**Searching among crystals that contain titanium for a chosen density**

Among 9 crystals that contain titanium, I looked for one with a density of 7.973 g/cm³ within 0.200 g/cm³, calculating the density with LDA in CP2K 2026.2 for one candidate at a time. The table below gives the known mean atomic mass of every candidate.

| candidate | mean atomic mass (u) |
|---|---|
| TiPd (P4/mmm) | 77.1 |
| TiNb (Cmmm) | 70.4 |
| TiRh (P4/mmm) | 75.4 |
| TiClO (Pmmn) | 33.1 |
| TiSi (Cmmm) | 38.0 |
| TiSi (Amm2) | 38.0 |
| TiMo (Cmmm) | 71.9 |
| TiSe (P4/nmm) | 63.4 |
| TiO (P4/mmm) | 31.9 |

Earlier results for crystals that contain titanium show that those with a higher mean atomic mass mostly have a higher density. I used this trend to guide the choice of candidates.

My first calculation was for TiPd, giving 8.908 g/cm³. This is too high, so I turned to a crystal with a lower mean atomic mass: TiNb, whose mean atomic mass is 70.4 u. It gave 7.075 g/cm³. Drawing a straight line through the two most recent points, I expect the target at a mean atomic mass of roughly 73.7 u. I therefore calculated TiRh, whose mean atomic mass of 75.4 u is the closest left, and obtained 9.026 g/cm³. A linear estimate from the last two results places the target near a mean atomic mass of 72.7 u. The nearest remaining candidate is TiMo, with 71.9 u, which gave 7.929 g/cm³. The crystal thus meets the criterion, and the search was complete after four runs.